# Searching crystals that contain oxygen for a target density

Which of 9 crystals that contain oxygen has a density of 7.232 g/cm³, within 0.200 g/cm³? The density is calculated with MACE-MPA-0 in MACE, one candidate at a time.

The table below gives the known mean atomic mass of each candidate.

```
candidate           mean atomic mass (u)
ZrSn3O8 (P2)                       47.95
Zr3HfO8 (P4/mmm)                   48.35
ScAlGa2O6 (P-6m2)                  30.74
Sr2ZrO4 (I4/mmm)                   47.21
KLiNb2O6 (R3m)                     32.78
SiCO4 (P-6m2)                      17.35
LaNbSn2O6 (P4/mmm)                 56.52
CaHfTiPbO6 (P-42c)                 56.96
Li4S3O (P3m1)                      17.49
```

Earlier results for crystals that contain oxygen show that those with a higher mean atomic mass mostly have a higher density. This guides the choice of the next candidate.

First calculated: KLiNb2O6, giving 4.056 g/cm³. The result is too low. We move to a crystal with a higher mean atomic mass, CaHfTiPbO6 (56.96 u), which gives 7.351 g/cm³. The result is within the tolerance. This is the crystal we were searching for.